How to set the share of P replaced by As so that InP (zinc blende) reaches a chosen density

We want the share of P replaced by As at which InP (zinc blende) has a density of 5.416 g/cm³, give or take 0.040 g/cm³. The runs below use PBEsol in VASP. The settings available are 0, 25, 50, 75 and 100 %. No other values can be run.

A first calculation at 25 % comes out at 4.992 g/cm³.

This falls short of the target. To find out which way to move, the next run is at 0 %, and it comes out at 4.766 g/cm³.

A straight line through the last two runs reaches the target at about 72 %. The nearest available setting is 75 %, which gives 5.389 g/cm³.

That is within the tolerance, so the search stops here.